## Locating the pressure at which CdPbS2 (P3m1) attains a given mean nearest-neighbour distance

We sought the pressure at which the mean nearest-neighbour distance of CdPbS2 (P3m1) reaches 2.631 Å to within 0.002 Å, using PBE calculations in CP2K 2026.2. Runs are available at 0, 0.5, 1, 1.5 and 2 GPa and at no other settings.

We began at 0 GPa, which yielded 2.654 Å. The value obtained so far was too high. Since pressure usually brings the atoms closer together, the next run used 0.5 GPa, which gave 2.644 Å. A linear estimate based on the last two runs places the target near 1.15 GPa. We therefore calculated at 1 GPa, the closest available setting, and obtained 2.634 Å. Since the step did not go far enough, the next point was taken beyond it, at 2 GPa, giving 2.616 Å. Since the target falls between the values obtained at 1 GPa and 2 GPa, we chose 1.5 GPa, which lies between them, and obtained 2.625 Å. No setting met the tolerance. The target of 2.631 Å lies between the results for 1 GPa and 1.5 GPa, which are neighbouring settings, but neither result is close enough. The nearer of the two is 1 GPa, with 2.634 Å, and linear interpolation between them places the target at about 1.17 GPa.